### Locating a target band gap within crystals of three elements

The band gap of 11 crystals of three elements is computed candidate by candidate at the PBE level in GPAW 26.7.0 with local orbitals until a value of 4.050 eV within 0.200 eV is obtained.

The table below lists the previously known mean atomic mass of each candidate.

<table>
<tr><th>candidate</th><th>mean atomic mass (u)</th></tr>
<tr><td>Pt4Si3Ge (Pm)</td><td>117</td></tr>
<tr><td>SiGeO4 (P2)</td><td>27</td></tr>
<tr><td>TlFe3S3 (P6_3/m)</td><td>67</td></tr>
<tr><td>GaInSb2 (Cm)</td><td>107</td></tr>
<tr><td>LiGaS2 (R3m)</td><td>35</td></tr>
<tr><td>ZrSiO4 (Fmmm)</td><td>31</td></tr>
<tr><td>ZnCdSe2 (P3m1)</td><td>84</td></tr>
<tr><td>ZrWS8 (P422)</td><td>53</td></tr>
<tr><td>TaVS5 (I4mm)</td><td>56</td></tr>
<tr><td>ZrSiO4 (I-4m2)</td><td>31</td></tr>
<tr><td>YTaO4 (P-4m2)</td><td>56</td></tr>
</table>

The choice of candidates is guided by earlier results for crystals of three elements, in which those with a higher mean atomic mass mostly show a smaller band gap. The first candidate, ZrWS8, yields a band gap of 0.000 eV. Since this result is too low, a crystal with a lower mean atomic mass is selected next: SiGeO4, with 27 u, which gives 4.083 eV. The target of 4.050 eV is thus met by this crystal, and no further candidates were examined.